In this example, the question is at which share of N replaced by C the lattice parameter a of TaMoN2 (P-3m1) reaches 2.907 Å, within 0.001 Å. To answer it, we run calculations with r2SCAN in VASP 6.6.1. In this tutorial, the only settings we can run are 0, 5.56, 12.5 and 25 %.

At 25 %, the first run comes out at 2.910 Å. With the first run at the end of the range and its value too high, the settings on one side are all that is left. The run with 12.5 % gives 2.907 Å. That is within the tolerance of the target, so the search is finished.